Among 13 crystals of space group P6_3/mmc, we look for a volume per atom of 22.3 Å³ within 0.5 Å³. Candidates are run one after another with PBE+U in VASP 6.6.1. Each candidate's mean atomic mass is known beforehand and given below.

| candidate | mean atomic mass (u) |
|---|---|
| EuZnP | 83 |
| Cs2RbCo2F9 | 46 |
| Mn2GaFeO5 | 35 |
| GdHoAl6 | 61 |
| GaInNi2O5 | 42 |
| Zn4GaCoO7 | 39 |
| LiCo2AgO4 | 37 |
| GdPdPb | 157 |
| Gd3Ni7BC | 75 |
| CsK2V2F9 | 35 |
| Gd2Al3Ni | 76 |
| K3Eu2AuAs2 | 96 |
| EuVSi3 | 57 |

Earlier results for crystals of space group P6_3/mmc show that those with a higher mean atomic mass mostly have a larger volume per atom. This guides the choice of candidates.

1. First up is GdPdPb: 23.9 Å³.
2. Too high. Moving to a lower mean atomic mass, we try K3Eu2AuAs2 (96 u) and get 34.1 Å³.
3. Against expectation, K3Eu2AuAs2 took the value away from the target. Clearly more than mean atomic mass matters here, and the search goes on. With the result too high, we turn to CsK2V2F9, which has a lower mean atomic mass (35 u). Result: 17.8 Å³.
4. A straight line through the last two results puts the target at a mean atomic mass of about 52 u. Of the candidates left, EuVSi3 comes nearest with 57 u, and it gives 17.8 Å³.
5. The value lies below the target. Next is EuZnP, whose mean atomic mass of 83 u is higher, and it gives 22.0 Å³.

Here the search ends, since this is the crystal that was looked for.